Search for the share of P replaced by N that gives GaP (R-3m) a target density

Target: a density of 5.81 g/cm³ for GaP (R-3m), within 0.09 g/cm³, reached by adjusting the share of P replaced by N. Each run is a PBEsol calculation in the unnamed plane-wave code. The available settings are limited to 0, 16.7, 66.7, 83.3 and 100 %.

A first run at 16.7 % gives 4.40 g/cm³. The value is too low, and the direction to go is not yet clear. A second run at 83.3 % gives 5.51 g/cm³. The direction was right, the step too short. The next run, at 100 %, gives 5.85 g/cm³. With this, the target of 5.81 g/cm³ is matched within the tolerance. The search ends here. For exactly 5.81 g/cm³, interpolation gives about 98.0 %.